Which of 13 crystals of three elements has a formation energy of -0.309 eV/atom, within 0.050 eV/atom? We calculate the formation energy of one candidate at a time with r2SCAN in the unnamed plane-wave code. The table below shows the volume per atom of every candidate, taken from earlier calculations.

\begin{tabular}{lrr}
\hline
candidate & structure & volume per atom (Å³) \\
\hline
HfTi3N2 & Amm2 & 13.1 \\
SrAlSi & P-6m2 & 24.9 \\
SiGePb & C2/m & 27.0 \\
WMoO4 & Cmmm & 11.0 \\
Al3Ni2Ru & P4/mmm & 12.3 \\
ThNi2Si2 & I4/mmm & 15.8 \\
Nb2AsC & P6\_3/mmc & 14.4 \\
ZnTe2O5 & Pbcn & 14.7 \\
PdIrGe2 & Pmc2\_1 & 15.8 \\
Be4Te3O & P-43m & 17.7 \\
Hf2CN4 & P-3m1 & 12.3 \\
MgScGe & P6\_3/mmc & 18.9 \\
Nb4SeS3 & P-6m2 & 16.2 \\
\hline
\end{tabular}

Among crystals of three elements, a larger volume per atom mostly goes with a higher formation energy, according to earlier results. The search uses this to pick its next candidate.

The search starts with ThNi2Si2. Its formation energy is -0.859 eV/atom. To raise the value, we try SrAlSi, with a volume per atom of 24.9 Å³, which is larger. It returns -0.470 eV/atom. Drawing a straight line through the latest two points, we expect the target at a volume per atom of about 28.7 Å³. SiGePb, with 27.0 Å³, is the nearest choice and returns 0.223 eV/atom. The search rule and the data collected over three runs agree on where to look: a volume per atom between 24.9 Å³ and 27.0 Å³. The list of untried candidates, however, holds nothing in that interval, and the search ends there. Of all the crystals tested, SrAlSi comes closest, with -0.470 eV/atom.